For SrCu2Sb2 (P4/nmm), we look for the biaxial strain in the (001) plane that brings the density to 7.030 g/cm³, within 0.007 g/cm³. Each setting is calculated with PBEsol, using VASP 6.6.1. The available settings are -1, -0.5, 0, +0.5 and +1 %. Runs at other values are not possible.

A first calculation at 0 % gives 6.968 g/cm³. Current value: too low. Because stretching a crystal usually lowers its density, the search moves toward -0.5 %. Result: 7.002 g/cm³.

Drawing a straight line through the last two points puts the target near -0.91 %. We run at -1 %, the closest setting, and get 7.035 g/cm³. This is within the tolerance, so the search stops here.

The following table sets out each of these runs in the order in which it was made.

```
strain (%)  density (g/cm³)
0                     6.968
-0.5                  7.002
-1                    7.035
```